Worked example: a target band gap among crystals that contain titanium

Among 13 crystals that contain titanium, we seek a band gap of 2.72 eV, within 0.10 eV. Each trial is one PBEsol calculation in the unnamed plane-wave code. Below, shortest interatomic distance for each candidate, taken from earlier calculations.

```
candidate                   shortest distance (Å)
TiHgO3 (R-3c)                               1.973
TiH2 (I4/mmm)                               1.896
TiO2 (C2/m)                                 1.764
BaTiO3 (cubic perovskite)                   1.985
CaTiSe3 (cubic perovskite)                  2.460
PbTiO3 (cubic perovskite)                   1.960
TiGeO3 (R-3)                                1.898
TiAl2O5 (Cmcm)                              1.831
Ti2AlN (P6_3/mmc)                           2.062
TiO2 (Pbcn)                                 1.867
TiOs (CsCl type)                            2.651
Ti3AlN (Pm-3m)                              2.043
TiC (rock salt)                             2.147
```

Use the trend found earlier for crystals that contain titanium: a larger shortest interatomic distance mostly means a smaller band gap. Calculating TiHgO3 first yields a band gap of 1.46 eV. To bring the value up, we choose a smaller shortest interatomic distance. TiO2 (C2/m) has 1.764 Å and gives 2.81 eV. This crystal meets the tolerance and ends the search.